### Hunting through crystals of space group R-3m for a target minimum direct gap

I had 11 crystals of space group R-3m and wanted one with a minimum direct gap of 3.34 eV, give or take 0.10 eV. Using rSCAN in VASP 6.6.1, I calculated the minimum direct gap for one candidate after another. The table gives the mean atomic mass of each candidate, which I knew beforehand:

\begin{tabular}{lr}
\hline
candidate & mean atomic mass (u) \\
\hline
AgHF2 & 36.72 \\
CaGeS2 & 44.21 \\
Pb2SeS & 131.36 \\
KLaO2 & 52.50 \\
ZrTiO4 & 33.85 \\
CaPbS2 & 77.85 \\
ScGaN2 & 35.67 \\
TlSbTe2 & 145.34 \\
Ba2SbCl & 107.97 \\
Si3Ge3N8 & 29.59 \\
CaSnS2 & 55.73 \\
\hline
\end{tabular}

To pick the next candidate, I leaned on a pattern seen in earlier results for crystals of space group R-3m: where the mean atomic mass is higher, the minimum direct gap is mostly smaller.

First up is TlSbTe2, with a minimum direct gap of 0.29 eV. That is too low, so next comes a crystal with a lower mean atomic mass: AgHF2, with 36.72 u. It gives 1.91 eV. The result is below the target, so I picked Si3Ge3N8, whose mean atomic mass is lower at 29.59 u. It gives 3.30 eV. So this is the crystal the search was meant to find.